We look among 13 crystals of four elements for one with a net spin moment per atom of 0.742 μB, to within 0.040 μB. Each candidate is calculated separately with PBE in SIESTA 5.4.2. Keep in mind that the geometries come from an earlier relaxation with PBEsol. The densities of states near the Fermi level of the candidates, known from earlier calculations, are as follows:

```
candidate           DOS within 0.2 eV of the Fermi level (states/eV per atom)
MnCoNi5Pt (Pmmm)                                                          1.2
La2VAlO6 (P4/mmm)                                                         0.2
MnFeCoNi5 (Pmmm)                                                          0.7
HfCoNiSi2 (I-4m2)                                                         0.6
MnCoNi5Ir (Pmmm)                                                          1.2
TiRuBi2O6 (P4/mmm)                                                        0.5
Sr2MnFeO6 (P4/mmm)                                                        0.2
Sr2CrWO6 (Fm-3m)                                                          0.1
Sr2FeSeO6 (Fm-3m)                                                         0.1
RbVCuN2 (P-4m2)                                                           0.3
MnAl2CoPt4 (R-3m)                                                         0.9
Mn3Ni3AsP2 (P-6)                                                          0.6
Sr2RuSnO6 (I4/m)                                                          0.5
```

We rely on a trend seen earlier for crystals of four elements: where the density of states near the Fermi level is higher, the net spin moment per atom is mostly larger as well. This helps decide which candidate comes next.

Starting with Sr2RuSnO6, we obtain 0.200 μB.

Too low. We move to a crystal with a higher density of states near the Fermi level, namely MnAl2CoPt4 (0.9 states/eV per atom), which gives 0.743 μB.

That meets the requirement, and this crystal is the one the search was after. The search took two runs.